# Finding the share of Cu replaced by Pd that gives CoNiCu2 (Pmm2) the wanted Poisson's ratio

We want the share of Cu replaced by Pd at which CoNiCu2 (Pmm2) has a Poisson's ratio of 0.3570, give or take 0.0020. I used EAM in LAMMPS to find it. At the moment the only settings I can compute are 25, 50, 75 and 100 %.

The first run, at 25 %, gives 0.3323. Since the first run already used a setting at the end of the range, there was nowhere to go but back. Its value had been too low. I moved to 50 %. That run gives 0.3520. Still short of the target, though in the right direction. At 75 % the result is 0.3562. That is close enough to the target of 0.3570, and I stopped there.